At what biaxial strain in the (001) plane does the minimum direct gap of ScGa3O6 (Cm) come to 3.308 eV, within a tolerance of 0.010 eV? This is settled by calculations at the r2SCAN level in VASP 6.6.1. Calculations are, however, available only at 0, +1, +2 and +3 %, so the answer must be drawn from these settings alone.

Starting at 0 %, one obtains 3.483 eV.

At the extreme setting tried first, the value came out too high. This leaves only the settings on one side of it, and of these +2 % is the next to be tried, yielding 3.309 eV.

This falls within the tolerance, and the search concludes after two runs.